Searching among films with (100) faces for a given ionisation energy

The question is which of 14 films with (100) faces has an ionisation energy of 5.3 eV to within 0.1 eV. The ionisation energy is obtained candidate by candidate from LDA calculations in GPAW. Before these calculations, the structures were relaxed with PBEsol, which is not the method used for the values themselves. Each candidate has already had its band gap calculated, and these earlier results are summarised below.

```json
[
  {"candidate": "Ga5Sb3AsP(100)", "crystal structure": "–", "film": "8 Å, P at the surface", "band gap (eV)": 0.8},
  {"candidate": "LiBiTeSe(100)", "crystal structure": "Pmn2_1", "film": "4.5 Å", "band gap (eV)": 1.2},
  {"candidate": "HfTiO4(100)", "crystal structure": "P-42_1m", "film": "9.4 Å", "band gap (eV)": 2.9},
  {"candidate": "GaNO4(100)", "crystal structure": "I-4", "film": "4.5 Å", "band gap (eV)": 3.2},
  {"candidate": "BaZnAsF(100)", "crystal structure": "P4/nmm", "film": "6.3 Å", "band gap (eV)": 0.6},
  {"candidate": "GaIn2P3(100)", "crystal structure": "I-4m2", "film": "8.1 Å", "band gap (eV)": 1.1},
  {"candidate": "Pb3Te2S(100)", "crystal structure": "I4/mmm", "film": "4.5 Å", "band gap (eV)": 1.1},
  {"candidate": "LiCuBr2(100)", "crystal structure": "Pmn2_1", "film": "8.0 Å", "band gap (eV)": 1.7},
  {"candidate": "AlGa2P3(100)", "crystal structure": "Imm2", "film": "7.7 Å", "band gap (eV)": 1.2},
  {"candidate": "Na2LiH3S3(100)", "crystal structure": "–", "film": "11 Å, Li at the surface", "band gap (eV)": 2.8},
  {"candidate": "TiO2(100)", "crystal structure": "C2/m", "film": "11.7 Å", "band gap (eV)": 2.8},
  {"candidate": "BaTa2O6(100)", "crystal structure": "Pbam", "film": "6.1 Å", "band gap (eV)": 2.8},
  {"candidate": "ZnCl2(100)", "crystal structure": "Pna2_1", "film": "12.8 Å", "band gap (eV)": 3.0},
  {"candidate": "MgF2(100)", "crystal structure": "rutile", "film": "11.6 Å", "band gap (eV)": 6.3}
]
```

Since earlier results for films with (100) faces show that a larger band gap mostly comes with a higher ionisation energy, we choose the next candidate with this in mind. Ga5Sb3AsP(100) is calculated first, and its ionisation energy is 5.0 eV. As this falls short, the next choice is GaIn2P3(100), whose band gap of 1.1 eV is larger, and its result is 5.4 eV. GaIn2P3(100) meets the target of 5.3 eV with 5.4 eV, after two runs.